The question is which of 9 crystals of space group Pmm2 has a volume per atom of 14.4 Å³, within 0.3 Å³. I calculate the volume per atom with LDA in VASP 6.6.1, one candidate at a time. The table below lists the mean atomic mass of each candidate, which is already known.

```
candidate,mean atomic mass (u)
HfTiTa2Si4,88
Lu4PdGe8,107
KLiTa2O6,50
InAg2Sb,113
Ti2SeS,52
KScTi2O6,28
AlB3PN3,17
HfTi2Pb3O9,69
BePbSeS,82
```

For crystals of space group Pmm2, earlier results show the mean atomic mass and the volume per atom mostly rising together. I use this to pick the next candidate.

First comes KLiTa2O6. Its volume per atom is 12.3 Å³.

The result falls short, so a crystal with a higher mean atomic mass comes next. For HfTi2Pb3O9 (69 u) I get 12.7 Å³.

Too low, so I move to a higher mean atomic mass. BePbSeS has 82 u and comes out at 23.2 Å³.

The search stops here. Going by the results and the rule that guides the search, the crystal we want has a mean atomic mass from 69 u to 82 u. No remaining candidate falls there, and the nearest value I find is 12.7 Å³, for HfTi2Pb3O9.